### Searching crystals that contain tellurium for a given effective electron mass

The question is which of 10 crystals that contain tellurium has an effective electron mass of 0.604 mₑ, within 0.020 mₑ. I calculated the effective electron mass with PBE+D3(BJ) in the unnamed code, one candidate at a time. These are the band gap values from earlier calculations, one per candidate:

```
candidate	structure	band gap (eV)
Ga3In3TeSe5	Cm	0.43
Al2TeSe	P-6m2	0.85
Al3GaTe2Se2	P3m1	0.80
Al4Te2SeS	P3m1	0.93
Ga3In3Te4Se2	Cm	0.40
Al2GaTl3TeSe5	Cm	0.44
In4Te2SeS	Pm	0.32
W2Te3Se	P-6m2	0.43
AlGaTe2	P3m1	0.50
ZnPbTeSe	R3m	0.79
```

What helps here is that, in earlier results for crystals that contain tellurium, a larger band gap has mostly come with a larger effective electron mass. So the band gap can guide which one to check.

The first candidate is Al2TeSe, and its effective electron mass comes out at 0.448 mₑ.

That's too low, so next is a crystal with a larger band gap: Al4Te2SeS, at 0.93 eV. It gives 0.598 mₑ.

This one meets the target of 0.604 mₑ, so the search ends here after two runs.